This search looks for the pressure that brings the minimum direct gap of Si3Ge7 (R3m) to 0.613 eV within 0.006 eV, using tblite with GFN1-xTB. You can choose from 0, 0.5, 1 and 2 GPa. Other settings cannot be run.

Our first setting is 0.5 GPa, which gives 0.644 eV. We are above the target, but one run does not give us a slope. At 0 GPa, the next run gives 0.612 eV. Since the value is within the tolerance, the workflow stops at this point. For exactly 0.613 eV, interpolation between the runs gives a setting of roughly 0.016 GPa.